This section concerns the share of Cd replaced by Be needed for the lattice parameter a of CdTe (zinc blende) to reach 5.785 Å, within a tolerance of 0.040 Å. I ran LDA calculations in Quantum ESPRESSO at successive settings. Calculations can be carried out only at the following settings: 0, 25, 75 and 100 %.

I started the search at 25 %, which gave 6.186 Å. With the result above the target and no direction yet known, I tried 0 % next, which gave 6.400 Å.

A straight line through the last two runs reaches the target at about 72 %. The nearest available setting is 75 %, which gave 5.785 Å. This is close enough to 5.785 Å to fall within the tolerance, so no further runs were needed.